**Screening crystals that contain gallium by minimum optical phonon frequency**

Question: which of 11 crystals that contain gallium has a minimum optical phonon frequency of 43.43 cm⁻¹, within 2.00 cm⁻¹? We calculate the minimum optical phonon frequency with MACE-MPA-0 in MACE, one candidate at a time. The table lists the bulk modulus of every candidate, taken from earlier calculations.

```
candidate    structure  bulk modulus (GPa)
MgAl3GaCdO8        R3m                 168
Sr2GaAgO4       P4/mmm                  88
Al2GaIn3Sb6      P-4m2                  46
YAl3Ga2N6         P3m1                 209
Mg3GaInO6          R3m                 130
GaBiSbAs           R3m                  39
LaGa2           P6/mmm                  63
Ba4TaGaO8         C2/m                  97
Al6GaP7            R3m                  93
La2AlGa3Ni2       Cmmm                  75
GaIn2AsN2         Imm2                  91
```

Earlier results for crystals that contain gallium show that those with a higher bulk modulus mostly have a higher minimum optical phonon frequency. That guides the choice here.

1. We start with MgAl3GaCdO8, which gives 147.25 cm⁻¹.
2. The result is above the target, so we move to a lower bulk modulus. GaBiSbAs has 39 GPa and gives 42.83 cm⁻¹.

That settles it. This crystal is the one looked for.